At which biaxial strain in its plane does the band gap of Bi2SbAsTe3Se3 (single layer) reach 0.56 eV, within 0.01 eV? You answer this with PBEsol calculations in the unnamed plane-wave code. You can run the calculation only at -2, -1, 0, +1 and +2 %.

The search begins at +1 %, which gives 0.62 eV. The value is above the target. A single run gives no direction, so you try 0 % next and get 0.68 eV. Drawing a straight line through the last two results puts the target near +2.0 %. The run at +2 %, the nearest setting, gives 0.56 eV. That meets the target within the tolerance. The search ends here, after three runs.